Among 13 crystals of space group Amm2, the aim is to find one whose Debye temperature is 377.16 K, within 10.00 K. Each candidate is calculated in turn with MACE-MPA-0+D3(BJ) using MACE.

Earlier calculations give the volume per atom of each candidate, as listed below.

```
candidate   volume per atom (Å³)
K2PtI3Br                   38.98
MgHfTiO5                   12.40
KScZr2O6                   14.47
GaIn3As2P2                 25.80
AlIn3O4                    17.03
KScSn2O6                   13.56
KHf2BiO6                   14.24
Mg3CdO4                    13.54
MgSiP2O8                   10.22
GaIn3As3P                  26.55
Sr2HfTiO6                  13.16
MgZn2CdO4                  13.71
Ba2TiPbO6                  14.84
```

The choice is guided by a trend seen in earlier results for crystals of space group Amm2: those with a larger volume per atom mostly show a lower Debye temperature. Starting with Mg3CdO4, the Debye temperature comes out at 388.54 K. That is too high, so a crystal with a larger volume per atom comes next: KHf2BiO6, whose volume per atom is 14.24 Å³. It gives 410.06 K. Contrary to the rule of thumb, KHf2BiO6 took the value further from the target. The volume per atom is evidently not the only factor, and the search goes on. Since the value is too high, the search turns to a larger volume per atom, choosing AlIn3O4 (17.03 Å³). It gives 280.69 K. A linear estimate places the target at a volume per atom of about 14.95 Å³. The nearest candidate still available is Ba2TiPbO6, with 14.84 Å³, and its result is 375.83 K. That matches the target of 377.16 K, and the search stops with this crystal.